## Tuning the maximum zone-centre phonon frequency without LO shift of CdHgS2 (P3m1) by biaxial strain in the (0001) plane

The question is which biaxial strain in the (0001) plane gives CdHgS2 (P3m1) a maximum zone-centre phonon frequency without LO shift of 294.3 cm⁻¹, within 0.6 cm⁻¹. Runs at several settings with PBEsol in GPAW 26.7.0 answer it. For reference, the available settings are -0.75, 0, +0.75 and +1.5 %, and no others.

The first run, at 0 %, gives 290.6 cm⁻¹. That lies too low. To see how the value responds, a second run follows at −0.75 %, giving 294.5 cm⁻¹. That is close enough to the target of 294.3 cm⁻¹, and the search stops here. Between the runs made, 294.3 cm⁻¹ is reached at about −0.712 %, according to an interpolation.